**Tuning the lattice parameter b of Y2PF3 (Cmmm) by pressure**

The search concerns Y2PF3 (Cmmm) and asks which pressure brings its lattice parameter b to 8.504 Å, within 0.008 Å. The answer is obtained from r2SCAN calculations in VASP. Calculations are available only at 0, 2, 4 and 6 GPa.

Starting at 2 GPa, the calculation gives 8.554 Å. Pressure usually shortens the lattice parameters, as is known. As the value so far is too high, the search continues with 6 GPa, which produces 8.457 Å.

A linear estimate from the last two runs places the target at about 4.1 GPa. The run is made at 4 GPa, the nearest available setting, and gives 8.503 Å. With this result inside the tolerance, the search is complete after three runs.